Among 11 films that contain caesium, we look for one whose ionisation energy equals 5.7 eV to within 0.2 eV. The ionisation energy is calculated with HSE06@PBE in GPAW 26.7.0, one candidate after another. The geometries entering these calculations come from a prior relaxation with r2SCAN. The following table summarises the band gap for all candidates, as obtained in earlier calculations.

```
candidate       crystal structure    film  band gap (eV)
CsI3(001)                    Pnma   5.0 Å            3.0
Cs2Se(001)                   Pnma  21.4 Å            2.4
CsCdBr3(10-10)           P6_3/mmc  13.2 Å            4.2
Cs2IBr(110)                P4/mmm  15.5 Å            4.6
Cs2PtBr6(110)               Fm-3m  11.3 Å            2.4
Cs2S3(100)                 Cmc2_1   7.6 Å            2.7
CsYHgSe3(110)                Cmcm   8.1 Å            3.1
Cs3HF2(001)                  Immm   6.4 Å            3.6
CsAsF6(11-20)                 R-3   3.7 Å            8.3
CsReO4(001)              I4_1/amd   7.3 Å            6.0
Cs2O(11-20)                  R-3m  14.4 Å            2.1
```

Our choice is guided by earlier results for films that contain caesium, in which a larger band gap mostly went along with a higher ionisation energy. Beginning with Cs2S3(100), we find an ionisation energy of 4.8 eV. To raise the result, a candidate with a larger band gap is selected: CsYHgSe3(110) (3.1 eV), giving 5.8 eV. With this result inside the tolerance, we have found the crystal we were looking for.